Elastic constant C33 of crystals of three elements: selection of a candidate

The aim is to find which of 9 crystals of three elements has an elastic constant C33 of 71.11 GPa, within 2.00 GPa. The elastic constant C33 is calculated for one candidate at a time with Stillinger-Weber in LAMMPS 22 Jul 2025.

For each candidate, the mean nearest-neighbour distance is already known from earlier calculations and is shown in the table.

| candidate | mean nearest-neighbour distance (Å) |
|---|---|
| Hg6Te5S (P-4m2) | 2.74 |
| Hg4TeS3 (P-4m2) | 2.57 |
| Hg4Te3Se (R3m) | 2.73 |
| Zn4Te3Se (R3m) | 2.57 |
| ZnCdTe2 (I-42d) | 2.69 |
| Zn6Te5S (P-4m2) | 2.58 |
| ZnCdSe2 (P-4m2) | 2.51 |
| Zn5SeS4 (R3m) | 2.35 |
| Cd3Hg5S8 (P3m1) | 2.53 |

For crystals of three elements, earlier results indicate that the elastic constant C33 is mostly lower when the mean nearest-neighbour distance is larger. This rule guided the next choice. For the first candidate, Hg6Te5S, the result is 60.57 GPa. The result is too low, so a crystal with a smaller mean nearest-neighbour distance is chosen next: ZnCdTe2, with 2.69 Å. It gives 71.00 GPa. Since the result agrees with 71.11 GPa, this crystal is the one that was looked for.